### SiGe3 (P2_1/m): finding the biaxial strain in the (001) plane that gives the wanted maximum zone-centre phonon frequency without LO shift

Goal for SiGe3 (P2_1/m): find the biaxial strain in the (001) plane that gives a maximum zone-centre phonon frequency without LO shift of 465.6 cm⁻¹, to within 2.0 cm⁻¹. Runs are done in CP2K 2026.2 at the LDA level. The available settings are -2, -1, 0, +1 and +2 %, and no others can be run.

Starting at 0 %, the calculation gives 476.9 cm⁻¹. Too high so far, and one run does not show which way to go. A second run at +2 % gives 456.7 cm⁻¹.

On a linear estimate the target lies at about +1.1 %. The closest setting that can be run is +1 %: 466.7 cm⁻¹. Target reached, and the search ends after three runs.